Among 9 point defects in crystals that contain lead, a crystal is sought whose defect formation energy is 11.85 eV, within 0.20 eV. Each candidate is calculated in turn with PBE, using VASP 6.6.1. The table below lists the outward shift of the neighbours for each candidate, taken from earlier calculations.

```
candidate    crystal structure                                                                 defect  mean outward shift of neighbours (Å)
MgPbC2N4                  C2/m                                           Mg vacancy, cell of 31 atoms                                   0.3
Pb2SeS                    R-3m                                     S-on-Se antisite, cell of 28 atoms                                  -0.1
Ba2TiPbO6                Fm-3m                                            O vacancy, cell of 29 atoms                                  -0.1
Sn4Pb2Se3S3                 Pm                             Sn vacancy (site 4 of 4), cell of 23 atoms                                   0.1
PbSb2O6                  P-31m                                           Sb vacancy, cell of 26 atoms                                   0.2
SnPb5Se2S4                C2/m                                    Sn-on-Se antisite, cell of 24 atoms                                   0.0
Si6SnPb                    R3m                                           Pb vacancy, cell of 31 atoms                                  -0.6
Si4GePb                   P3m1                             Si vacancy (site 1 of 4), cell of 23 atoms                                  -0.3
PbTiO3                    P4mm  Pb vacancy, +0.5% biaxial strain in the (001) plane, cell of 29 atoms                                   0.1
```

The choice is guided by earlier results for point defects in crystals that contain lead: in these, a larger outward shift of the neighbours mostly accompanies a higher defect formation energy.

1. For the first candidate, the S-on-Se antisite in Pb2SeS, the defect formation energy is found to be 0.07 eV.
2. The result falls short of the target, so the search turns to a larger outward shift of the neighbours. With the Sb vacancy in PbSb2O6, whose outward shift of the neighbours is 0.2 Å, the value is 11.72 eV.

This crystal is the one sought, and the search ends here.